### Selecting one of the tin-doped crystals by its substitution energy

Among 9 tin-doped crystals, one was sought whose substitution energy came to 1.40 eV, to within 0.03 eV. The candidates were calculated one by one with PBE, using CP2K.

Previous calculations supplied the distance to the site's neighbours of all candidates, which are set out in the following table.

```
candidate  crystal structure                                                                 defect  mean distance to neighbours (Å)
GaInSbAs                P3m1                                             Sn-doped, cell of 36 atoms                             2.71
Al3SbAs2               I-4m2                                             Sn-doped, cell of 30 atoms                             2.64
Ga3Sb2As                P3m1                                             Sn-doped, cell of 24 atoms                             2.85
Al3As2P                I-4m2                                             Sn-doped, cell of 30 atoms                             2.67
Hf3Ge2                P4/mbm                                             Sn-doped, cell of 30 atoms                             2.89
ScInCu2O4              P-3m1     Sn-doped, −1% biaxial strain in the (0001) plane, cell of 32 atoms                             2.15
BaAlGe                 P-6m2  Sn-doped, +2.25% biaxial strain in the (0001) plane, cell of 24 atoms                             2.75
Al2InAsP2               Imm2                                             Sn-doped, cell of 30 atoms                             2.68
LaPtSb          half-Heusler                                             Sn-doped, cell of 24 atoms                             2.96
```

In choosing among the candidates, use was made of earlier results for tin-doped crystals: those with a larger distance to the site's neighbours had mostly shown a lower substitution energy. For Sn-doped Hf3Ge2, the first candidate, the substitution energy was 1.36 eV. Too low a value led to Sn-doped Ga3Sb2As, whose distance to the site's neighbours of 2.85 Å was smaller. The calculation gave 0.82 eV. The result for Sn-doped Ga3Sb2As moved away from the target, against the rule of thumb, so the distance to the site's neighbours was not all that counted. The search went on. Since the result was too low, the search moved to Sn-doped Al3SbAs2, a crystal with a smaller distance to the site's neighbours of 2.64 Å. Its value was 1.39 eV. This result met the target of 1.40 eV within the tolerance, so the crystal sought had been identified after three runs.